Aim: find the biaxial strain in the (100) plane at which GeO2 (rutile) has a mean nearest-neighbour distance of 1.8979 Å, within 0.0004 Å. Method: rigid-ion Morse, run in LAMMPS. The available settings are -1, 0, +1 and +2 %, and no others.

At -1 %, the first calculation gives 1.8840 Å. So far the result is too low. It is known that stretching a crystal usually moves its atoms apart. The search therefore moves to 0 %, which gives 1.8961 Å. The last step went the right way but not far enough. Next is +1 %, which gives 1.8970 Å. A straight line through the last two runs reaches the target at about +2.0 %. The nearest available setting, +2 %, gives 1.8980 Å. The result is within the tolerance. The search is complete after four runs.